The task is to find which of 10 crystals that contain sodium has a formation energy of -1.12 eV/atom, within 0.08 eV/atom. The formation energy is calculated for one candidate at a time, with PBEsol in VASP 6.6.1.

Earlier calculations give the volume per atom for every candidate. They are listed below.

| candidate | structure | volume per atom (Å³) |
|---|---|---|
| KNa2AuO2 | I4mm | 18.194 |
| NaGaTe2 | I-42d | 33.085 |
| Na2Li2AgBr2Cl3 | Imm2 | 20.912 |
| NaAgO2 | C2/m | 12.994 |
| NaBeBi | P6_3/mmc | 24.244 |
| NaLiNb2O6 | C2/c | 13.081 |
| Na5NiSO2 | P4/mmm | 18.426 |
| K5NaSe3 | P-62m | 35.550 |
| NaLiZrMoO6 | R3 | 11.639 |
| NaTaO2 | P6_3/mmc | 10.825 |

The choice of candidates is guided by earlier results. For crystals that contain sodium, those with a larger volume per atom mostly have a higher formation energy.

The first run is for NaBeBi. It gives 0.00 eV/atom. The value is above the target. The next candidate should have a smaller volume per atom. NaLiNb2O6 has 13.081 Å³, and it gives -2.60 eV/atom. The last two results define a straight line. It reaches the target at a volume per atom of about 19.435 Å³. Na5NiSO2 is nearest among those left, at 18.426 Å³, and it gives -1.08 eV/atom. This value is close enough to the target. No further crystal is checked.